**Identifying crystals of two elements with a target band gap**

The aim is to identify, from 14 crystals of two elements, a crystal whose band gap equals 4.122 eV with a tolerance of 0.200 eV. Candidates are calculated one after another with PBE+D3 in VASP 6.6.1. Previously computed values of the mean nearest-neighbour distance are collected for all candidates in the following table.

| candidate | structure | mean nearest-neighbour distance (Å) |
|---|---|---|
| SrCl2 | fluorite | 3.0274 |
| LaTe | rock salt | 3.2159 |
| RbH | rock salt | 2.9904 |
| Al2Cu | antifluorite | 2.4760 |
| LaHg | CsCl type | 3.3415 |
| GaTe | P6_3/mmc | 2.5661 |
| MgF2 | fluorite | 2.1490 |
| TlBi | P4/mmm | 3.4017 |
| Al3Te4 | Fd-3m | 2.7075 |
| NaBi | P4/mmm | 3.3996 |
| AlN | wurtzite | 1.8930 |
| ZnS | P6_3mc | 2.3304 |
| Bi2Te3 | R-3m | 3.1179 |
| SnS2 | CdI2 type | 2.5884 |

Among crystals of two elements, previous calculations show that a larger mean nearest-neighbour distance generally accompanies a smaller band gap. The selection is informed by this correlation.

For the first candidate, TlBi, the calculated band gap is 0.000 eV. The result is below the target, so Al2Cu, with a smaller mean nearest-neighbour distance of 2.4760 Å, is calculated next and gives 0.000 eV. Since the result lies below the target, the next candidate should have a smaller mean nearest-neighbour distance. The choice is AlN (1.8930 Å), giving 4.180 eV. The result agrees with 4.122 eV within the tolerance, so this crystal is the one sought.